Calculations with PBEsol+D3 in GPAW 26.7.0 are used to find the pressure at which the density of GaAl3N4 (P-4m2) matches 4.075 g/cm³, with a tolerance of 0.020 g/cm³. Runs were possible at 0, 5, 10, 15 and 20 GPa only, and the discussion below is confined to these settings.

As a starting point, the calculation at 0 GPa gives 3.994 g/cm³.

At 5 GPa, the calculation gives 4.086 g/cm³. This setting was selected because the preceding value was too low and because pressure raises the density.

This is sufficiently close to the target value of 4.075 g/cm³, and the search ends here.